The search covers 11 crystals of two elements, with a formation energy of -1.14 eV/atom, within 0.02 eV/atom, as the aim. One candidate at a time is calculated with RPBE in the unnamed code.

The table below lists the mean nearest-neighbour distance of every candidate, taken from earlier calculations.

| candidate | structure | mean nearest-neighbour distance (Å) |
|---|---|---|
| RuSi2 | fluorite | 2.470 |
| LaAs | zinc blende | 2.976 |
| TiSi2 | fluorite | 2.596 |
| PtRu11 | Pmm2 | 2.657 |
| MnTe | NiAs type | 2.915 |
| TaV2 | cubic Laves | 2.685 |
| NiRu11 | Pmm2 | 2.648 |
| CoMo | CsCl type | 2.618 |
| CoMo | P4/mmm | 2.560 |
| ZrV2 | cubic Laves | 2.771 |
| IrRu11 | Pmm2 | 2.667 |

Among crystals of two elements, a larger mean nearest-neighbour distance has mostly come with a lower formation energy in earlier results, which guides the selection. For NiRu11, the first candidate, the formation energy comes out as 0.03 eV/atom. Since the result lies above the target, the next candidate should have a larger mean nearest-neighbour distance. The choice is LaAs (2.976 Å), giving -1.14 eV/atom. This crystal is therefore the one sought, found after two runs.